The question is at which biaxial strain in the (100) plane the effective hole mass of GaIn3S4 (Cm) reaches 0.375 mₑ, within 0.005 mₑ. I answered it with calculations using r2SCAN+D3(BJ) in VASP. Runs were only possible at -2, -1, 0, +1 and +2 %, so the answer is limited to those points.

The first run, at +1 %, gives 0.337 mₑ. To see which way to go from a value that is too low, a second run at -1 % is needed. It gives 0.388 mₑ. With the target bracketed by -1 % and +1 %, a run at 0 % follows, giving 0.364 mₑ. In the end no available setting works. The target, 0.375 mₑ, lies between the results of the neighbouring settings -1 % and 0 %, and both fall outside the tolerance. 0 % is closest, at 0.364 mₑ, and a straight-line estimate between the two puts the target near -0.5 %.